Isotropic strain required for a target energy above the undeformed crystal in ZnO (wurtzite)

This entry documents a search for the isotropic strain at which ZnO (wurtzite) attains an energy above the undeformed crystal of 6 meV/atom (tolerance 2 meV/atom), using PBEsol in the unnamed plane-wave code. Results exist for the settings +0.6, +1.2, +1.8, +2.4 and +3 % only. Intermediate settings were not computed.

The first run, at +2.4 %, gives 25 meV/atom. As the energy rises as the crystal is deformed further, and the value obtained so far was too high, the search continued with +1.8 %. The result was 15 meV/atom. The last step moved in the right direction but not far enough. The next run, at +1.2 %, gives 7 meV/atom. As the result falls within the tolerance, the search is complete.